Goal: find which of 10 crystals that contain selenium has a minimum direct gap of 1.9 eV, within 0.1 eV. We calculate the minimum direct gap one candidate at a time with revPBE in GPAW. The structures used here were relaxed with PBEsol first.

Known mean atomic mass values for the candidates:

```
candidate           mean atomic mass (u)
Na2SeO3 (P321)                      28.8
Cd2TeSe (P3m1)                     107.8
CdPbSeS (R3m)                      107.7
HfTlCu3Se4 (P-43m)                  98.8
Mg3Te2Se (P-3m1)                    67.8
ZnSe (zinc blende)                  72.2
Mg2Cd4Te5Se (Pmm2)                 101.3
Li2HfPbSe4 (Pmm2)                   89.4
LaBiSe2O (P4/nmm)                  104.4
MgZn3Se2S2 (Amm2)                   55.3
```

In earlier results for crystals that contain selenium, those with a higher mean atomic mass mostly showed a smaller minimum direct gap. So we lean on the mean atomic mass when choosing. The first run is Mg3Te2Se, giving 1.6 eV. That falls short. Trying a lower mean atomic mass with MgZn3Se2S2 (55.3 u) gives 1.9 eV. So this crystal is the one the search was after. Done after two runs.